# Finding the biaxial strain in the (0001) plane at which GaAuTeSe (R3m) reaches a given volume per atom

We seek the biaxial strain in the (0001) plane at which GaAuTeSe (R3m) has a volume per atom of 28.860 Å³. A deviation of 0.020 Å³ is accepted. The volume per atom is calculated with SevenNet-0, using SevenNet. Calculations are available only at the following settings: -0.5, 0, +0.5 and +1 %.

A first calculation at 0 % yields 28.729 Å³. So far the result is too low. It is known that stretching a crystal usually gives it more volume. The search therefore moves to +0.5 %. The value there is 28.865 Å³. The target of 28.860 Å³ is thus met. The search required two runs. An interpolation between the runs places the exact value of 28.860 Å³ at about +0.482 %.